Copper-doped crystals screened by substitution energy

Which of 11 copper-doped crystals has a substitution energy of 2.34 eV, within 0.08 eV? Candidates are calculated one by one with PBEsol in the unnamed plane-wave code. Known from earlier calculations, the distance to the site's neighbours values of the candidates are as follows.

```json
[
  {"candidate": "NiB", "crystal structure": "Cmcm", "defect": "Cu-doped, cell of 24 atoms", "mean distance to neighbours (Å)": 2.1869},
  {"candidate": "CdAg2SiS4", "crystal structure": "Pmn2_1", "defect": "Cu-doped, cell of 32 atoms", "mean distance to neighbours (Å)": 2.2930},
  {"candidate": "Zn2PHO5", "crystal structure": "P-1", "defect": "Cu-doped, cell of 36 atoms", "mean distance to neighbours (Å)": 2.0270},
  {"candidate": "Al2Au", "crystal structure": "antifluorite", "defect": "Cu-doped, cell of 48 atoms", "mean distance to neighbours (Å)": 2.4958},
  {"candidate": "AlPt3", "crystal structure": "P4/mbm", "defect": "Cu-doped, cell of 32 atoms", "mean distance to neighbours (Å)": 2.7737},
  {"candidate": "Al4Ni3Rh", "crystal structure": "P4/mmm", "defect": "Cu-doped, cell of 32 atoms", "mean distance to neighbours (Å)": 2.4971},
  {"candidate": "Mn2Fe2Co", "crystal structure": "I4mm", "defect": "Cu-doped, cell of 25 atoms", "mean distance to neighbours (Å)": 2.4700},
  {"candidate": "Mg3Zn2CdO6", "crystal structure": "P31m", "defect": "Cu-doped, cell of 36 atoms", "mean distance to neighbours (Å)": 1.9687},
  {"candidate": "In2Ag9Sn", "crystal structure": "P2/m", "defect": "Cu-doped, cell of 24 atoms", "mean distance to neighbours (Å)": 2.8886},
  {"candidate": "Ni2SiO4", "crystal structure": "spinel", "defect": "Cu-doped, cell of 28 atoms", "mean distance to neighbours (Å)": 2.0792},
  {"candidate": "AuPt", "crystal structure": "WC type", "defect": "Cu-doped, cell of 36 atoms", "mean distance to neighbours (Å)": 2.7827}
]
```

In earlier results on copper-doped crystals, distances to the site's neighbours and substitution energies mostly move in opposite directions: a larger distance to the site's neighbours, a lower substitution energy. That guides the choice.

First up: Cu-doped NiB. Result: 1.36 eV. The last result is below the target, so the search moves to a smaller distance to the site's neighbours. Cu-doped Mg3Zn2CdO6, with 1.9687 Å, gives 2.70 eV. Joining the last two results by a straight line points to a distance to the site's neighbours of roughly 2.0273 Å. Cu-doped Zn2PHO5 lies nearest with 2.0270 Å and yields 2.29 eV. This is the crystal that was looked for.